Among 13 crystals that contain selenium, one is sought whose minimum direct gap lies within 0.1 eV of 2.6 eV. The minimum direct gap is obtained candidate by candidate from r2SCAN+rVV10 calculations in VASP. Structural relaxation had been carried out earlier with PBE+D3(BJ).

The candidates and their known mean atomic masses are listed here.

```
candidate    structure  mean atomic mass (u)
Sc2Sb2Te5Se         Cm                   105
Al2SeS          P6_3mc                    41
HfSeS             P2/m                    97
W4Te3Se5            Cm                   126
WSeS               R3m                    98
WMo3SeS7          P3m1                    65
Ga2In2TeSe3         Pm                    92
NbReSe2S2           Cm                    84
WMoSe2S2          P3m1                    84
ScSb3Te4Se2         Pm                   108
Hf2SeS3             Cm                    89
WMo3Se3S5         P3m1                    72
W4TeSe7           P3m1                   118
```

Within crystals that contain selenium, earlier work shows that a smaller minimum direct gap is mostly found together with a higher mean atomic mass, and candidates are chosen accordingly.

1. The first candidate is NbReSe2S2, with a minimum direct gap of 1.4 eV.
2. The result falls short of the target. The next candidate is therefore Al2SeS, whose mean atomic mass is lower at 41 u, and it yields 2.7 eV.

That result is within the tolerance, and this crystal is therefore the one sought.